Aim: among 14 crystals with the spinel structure that contain selenium, find one with a density of 4.708 g/cm³ (tolerance 0.050 g/cm³). Each candidate is calculated in turn with SevenNet-l3i5, using SevenNet.

Each candidate's mean atomic mass, known beforehand, is listed below.

| candidate | mean atomic mass (u) |
|---|---|
| Cr2CdSe4 | 76.04 |
| In2CdSe4 | 93.99 |
| MgCr2Se4 | 63.45 |
| Ga2CdSe4 | 81.11 |
| Al2CuSe4 | 61.91 |
| ZnCr2Se4 | 69.32 |
| Al2CdSe4 | 68.89 |
| ZnAl2Se4 | 62.18 |
| MgAl2Se4 | 56.31 |
| ZnIn2Se4 | 87.27 |
| V2CuSe4 | 68.76 |
| Mn2NiSe4 | 69.21 |
| Sc2MnSe4 | 65.82 |
| Cr2CuSe4 | 69.06 |

Within crystals with the spinel structure that contain selenium, earlier results suggest that a higher mean atomic mass mostly means a higher density. Candidates picked with that in mind.

Began with ZnCr2Se4 and got 5.407 g/cm³. That is above the target. Moved to a lower mean atomic mass with MgAl2Se4, at 56.31 u. Result: 4.115 g/cm³. A straight line through the last two results puts the target at a mean atomic mass of about 62.28 u. Nearest of those left is ZnAl2Se4, at 62.18 u, and it gives 4.728 g/cm³. This is the crystal sought (target 4.708 g/cm³). Search stopped after three runs.